The question was at which pressure the mean nearest-neighbour distance of CoCuAu2 (C2/m) reaches 2.6381 Å, within 0.0020 Å. It was answered by calculations with PBEsol in VASP 6.6.1. Calculations are restricted to the settings 0, 3, 6 and 12 GPa, and no others can be run.

A first run was made at 0 GPa and gave 2.6564 Å. The run so far gave a value that is too high, and pressure usually brings the atoms closer together. This points towards 6 GPa, which was run next and gave 2.6308 Å.

From a straight line through the last two runs, the target is expected at about 4.3 GPa. The closest available setting is 3 GPa, and it gave 2.6432 Å. The target of 2.6381 Å could not be met within the tolerance. It falls between the results for 3 GPa and 6 GPa, two neighbouring settings, and of these 3 GPa is closer, with 2.6432 Å. Interpolating linearly between the two results places the target at about 4.2 GPa.